### Searching crystals of space group P2 that contain oxygen for a target formation energy

The question here is which of 13 crystals of space group P2 that contain oxygen has a formation energy of -1.711 eV/atom, within 0.060 eV/atom, with the formation energy calculated for one candidate at a time at the SevenNet-0+D3(BJ) level in SevenNet.

The mean nearest-neighbour distance of each candidate is known from earlier calculations and is listed in the following table.

```
candidate  mean nearest-neighbour distance (Å)
SiSnCO6                                  1.527
YScTa2O8                                 1.976
ZrSiO4                                   1.723
HfSiO4                                   1.714
TaNbGa2O8                                1.937
Y2TaNbO8                                 1.987
Si3SnO8                                  1.787
SnSiO4                                   1.720
TiSiCO6                                  1.509
TiSiO4                                   1.681
SiGeCO6                                  1.499
SiGeO4                                   1.665
SiSn3O8                                  1.910
```

For crystals of space group P2 that contain oxygen, earlier results show that the mean nearest-neighbour distance and the formation energy mostly move in opposite directions, with a larger mean nearest-neighbour distance usually coinciding with a lower formation energy, and the search made use of this. The first candidate is TiSiO4, whose formation energy comes out as -2.913 eV/atom. Since the target is undershot, the next candidate is SiGeCO6, whose mean nearest-neighbour distance is smaller at 1.499 Å, and it returns -1.759 eV/atom. As this result meets the target within the tolerance, this crystal is the one being looked for, and the search was complete after two runs.